Search among crystals that contain nitrogen for a crystal with a given effective hole mass

Candidates from 9 crystals that contain nitrogen are calculated one by one with PBEsol in Quantum ESPRESSO 7.5 until one has an effective hole mass of 0.964 mₑ within 0.030 mₑ.

Previously calculated band gaps of the candidates are given in the table below.

| candidate | structure | band gap (eV) |
|---|---|---|
| ScN | P6_3/mmc | 0.3 |
| Ge2N2O | Imm2 | 2.7 |
| ScBN2 | P3m1 | 1.9 |
| Y2Sc2InN5 | R3m | 0.5 |
| Y2Sc4AlGaN8 | P1 | 0.5 |
| ScAlGaN3 | I4mm | 0.7 |
| AlGaIn2N4 | I-4 | 0.9 |
| ZrGePb2N4 | Cm | 1.7 |
| YAlN2 | C2 | 1.9 |

The choice uses the trend found earlier for crystals that contain nitrogen: a larger band gap mostly comes with a larger effective hole mass. First, ScN is calculated, giving 0.334 mₑ. The value falls short of the target, so ZrGePb2N4, with a larger band gap of 1.7 eV, comes next and gives 0.802 mₑ. This is too low, so a crystal with a larger band gap follows: ScBN2 (1.9 eV), which gives 0.974 mₑ. This is the crystal sought, and the search ends.